# Locating the biaxial strain in the (001) plane at which AlFe2B2 (Cmmm) reached the desired mean nearest-neighbour distance

The question was at which biaxial strain in the (001) plane the mean nearest-neighbour distance of AlFe2B2 (Cmmm) would reach 2.0057 Å, within 0.0010 Å. Calculations with PBEsol in VASP 6.6.1 were used to answer it. Calculations could be performed at 0, +0.8, +1.6 and +2.4 %, and at these settings alone.

The search began at 0 %, where the value came out at 1.9965 Å.

Because stretching a crystal usually moves its atoms apart, and the value up to this point was too low, +0.8 % was taken as the next setting. It yielded 2.0062 Å.

Since the value was within the tolerance, the search concluded, having required two runs in all.

By interpolation between the runs, exactly 2.0057 Å corresponded to about +0.759 %.